Among 9 crystals with the fluorite structure, the aim is one with a formation energy of -2.483 eV/atom, within 0.100 eV/atom. Candidates are calculated one after another with PET-MAD-S 1.6+D3(BJ) in UPET. For every candidate, the mean atomic mass is known in advance:

```
candidate  mean atomic mass (u)
BaF2                         58
CaBr2                        67
MgF2                         21
BaBr2                        99
CaCl2                        37
CdBr2                        91
SrF2                         42
CaF2                         26
CdCl2                        61
```

The choice of candidates rests on earlier results for crystals with the fluorite structure: those with a higher mean atomic mass mostly have a higher formation energy.

First candidate: CaF2, giving -4.307 eV/atom.

Too low. I moved to a higher mean atomic mass with CaBr2 (67 u), which gives -2.442 eV/atom.

That meets the target of -2.483 eV/atom, and the search stops after two runs.